This section looks for a volume per atom of 8.751 Å³, to within 0.500 Å³, among 13 crystals that contain nickel. The volume per atom of each candidate is computed separately with r2SCAN+rVV10 in the unnamed plane-wave code. The table below gives the known mean atomic mass of every candidate.

| candidate | structure | mean atomic mass (u) |
|---|---|---|
| FeNi3 | Cu3Au type | 57.98 |
| Al2Ni | P2_1/m | 37.55 |
| BaNiF6 | R-3m | 38.75 |
| Y4Ni3PtSb4 | P-43m | 101.15 |
| MgNiO3 | R-3 | 26.20 |
| VNi4Mo | Pmmn | 63.61 |
| BeNi | CsCl type | 33.85 |
| In3Ni2Cu | Cmmm | 87.57 |
| Al3NiCu2 | P4/mmm | 44.46 |
| NiCu2Pt | P4/mmm | 95.22 |
| Al3Ni2 | P-3m1 | 39.67 |
| ZrNi5 | F-43m | 64.11 |
| AlNi2AgTe4 | I-42m | 95.33 |

Among crystals that contain nickel, a higher mean atomic mass has mostly gone with a larger volume per atom in earlier results, and the search uses this as a guide.

The first candidate is BaNiF6, with a volume per atom of 13.183 Å³.

Being above the target, this calls for a lower mean atomic mass. MgNiO3, at 26.20 u, gives 9.212 Å³.

This result lies within the tolerance, so this crystal is the one looked for.